Among 15 crystals that contain antimony, we look for one with a longitudinal speed of sound of 5.061 km/s, within 0.100 km/s. Each candidate is calculated in turn, using PET-OMat-S in UPET 0.3.1.

The mean atomic mass is already known for every candidate and is listed below.

```
candidate     structure  mean atomic mass (u)
In6Sb5As          P-4m2                 114.4
Al2Ga3Sb3P2          Cm                  69.0
In4SbAsP2           R3m                  89.7
Al3SbAsP             Cm                  51.4
AlGa6Sb4As3         R3m                  82.7
Ga3InSb4           P3m1                 101.4
Mn2PbSb           P-6m2                 109.7
Al3SbAs2           Imm2                  58.8
Eu2MnCrSb4         Imm2                 112.2
Al6SbN5              Cm                  29.5
Ga3In5Sb8         I-4m2                 109.8
Al4In4Sb5As3       P3m1                  87.5
Al2Ga2SbAs2P       Ama2                  62.0
MgAgSb           P4/nmm                  84.6
Al6Sb3As2P           Cm                  59.0
```

The choice is guided by what earlier results show for crystals that contain antimony, namely that a higher mean atomic mass mostly comes with a lower longitudinal speed of sound. We calculate Ga3In5Sb8 first and obtain 3.468 km/s. To bring the value up, we pick Al2Ga3Sb3P2, whose mean atomic mass of 69.0 u is lower. This yields 4.793 km/s. The linear estimate from the last two results places the target near a mean atomic mass of 60.7 u. The closest remaining candidate is Al2Ga2SbAs2P, at 62.0 u, which yields 5.131 km/s. That matches 5.061 km/s within the tolerance, so this crystal is the one sought, found after three runs.